**Tuning the maximum atomic spin moment of FeCuSe2 (P3m1) by adjusting the biaxial strain in the (0001) plane**

The question is simple: for which biaxial strain in the (0001) plane does the maximum atomic spin moment of FeCuSe2 (P3m1) come to 3.23 μB, within a margin of 0.01 μB? Calculations with PBE in VASP 6.6.1 supply the answer. Only certain settings are open to the calculations here, namely -1.5, -0.75, 0, +0.75 and +1.5 %.

We begin at +0.75 %, which yields 3.20 μB. That is too low, and a single run does not show which way to go, so a second is made at 0 %. It gives 3.17 μB.

If the last two results are joined by a straight line, the target lies at about +1.50 %. The nearest setting available, +1.5 %, gives 3.23 μB. This falls within the tolerance of the target, and the search ends after three runs.